Candidates: 9 crystals of space group P-43m that contain phosphorus. Target: a lattice parameter a of 5.7067 Å, within 0.0300 Å. Method SevenNet-0, code SevenNet, one candidate per run. The following table gives the known mean atomic mass of every candidate.

| candidate | mean atomic mass (u) |
|---|---|
| GaB3P4 | 28.26 |
| In4AsP3 | 78.39 |
| Mg3Cu3P4 | 38.74 |
| Al4AsP3 | 34.47 |
| Na4Zn4AsP3 | 43.44 |
| Ga4AsP3 | 55.84 |
| Zn4Cu4AsP3 | 56.96 |
| Cd3Sb2P4 | 78.29 |
| Ga4As3P | 66.83 |

The choice follows a trend seen in earlier results for crystals of space group P-43m that contain phosphorus: where the mean atomic mass is higher, the lattice parameter a is mostly larger.

Run 1 is GaB3P4. Its lattice parameter a is 4.7664 Å. The result falls short of the target. Next is a crystal with a higher mean atomic mass, Ga4As3P (66.83 u), which gives 5.6813 Å. It matches the target of 5.7067 Å. Search complete after two runs.